**Search over share of C replaced by Ge for a wanted mean nearest-neighbour distance in SiC (P6_3mc)**

At which share of C replaced by Ge does the mean nearest-neighbour distance of SiC (P6_3mc) reach 1.897 Å, within 0.030 Å? Answered by PBE calculations in the unnamed code. The settings are limited to 0, 25, 50, 75 and 100 %.

First run at 25 %: 1.959 Å. Too high. A second run at 75 % shows which way to go. It gives 2.228 Å. Away from the target. Switching to the other side, 0 % gives 1.894 Å. That meets the target of 1.897 Å within tolerance after three runs. Search complete.

Each run made so far appears below, in the order it was made.

| share replaced (%) | mean nearest-neighbour distance (Å) |
|---|---|
| 25 | 1.959 |
| 75 | 2.228 |
| 0 | 1.894 |